### PbS (P6_3mc): band gap controlled by biaxial strain in the (0001) plane

The question is which biaxial strain in the (0001) plane gives PbS (P6_3mc) a band gap of 0.728 eV, allowing 0.010 eV. It is settled by HSE06 calculations in PySCF. Structural relaxation preceded these calculations and was done with r2SCAN+rVV10. The data cover the settings -2, -1, 0, +1 and +2 % and no others.

The first run, at 0 %, gives 0.781 eV. Since one run cannot show the direction, a second is made at -1 % after this high value. It returns 0.864 eV.

A straight line through the last two runs reaches the target at about +0.6 %. The nearest available setting is +1 %, which gives 0.726 eV. The search is complete after three runs, since the result lies within the tolerance.

For reference, the runs appear here in the order in which they were made.

```
strain (%)  band gap (eV)
0                   0.781
-1                  0.864
1                   0.726
```